Tuning the band gap of TiSiO4 (Pnc2) through the biaxial strain in the (001) plane

We want to know the biaxial strain in the (001) plane for which the band gap of TiSiO4 (Pnc2) comes to 2.40 eV within 0.02 eV. Calculations with RPBE, carried out in GPAW 26.7.0, will tell us. All calculations start from structures that were relaxed with PBE in a previous step. The calculations in this exercise can only be run at the following settings: -3, -2, -1 and 0 %.

At 0 %, where we start, the calculation gives 2.14 eV. Run one took an extreme setting and fell short. Settings on one side are all that is left. Trying -1 % gives 2.28 eV. If we draw a straight line through the two most recent results, it meets the target near -1.9 %. We therefore run at -2 %, the closest setting we can use, and get 2.40 eV. That meets the target of 2.40 eV: at -2 % the value is 2.40 eV, and the search ends after three runs.

For reference, all of these runs are collected in the following table in the order they were made.

```
strain (%)  band gap (eV)
0                    2.14
-1                   2.28
-2                   2.40
```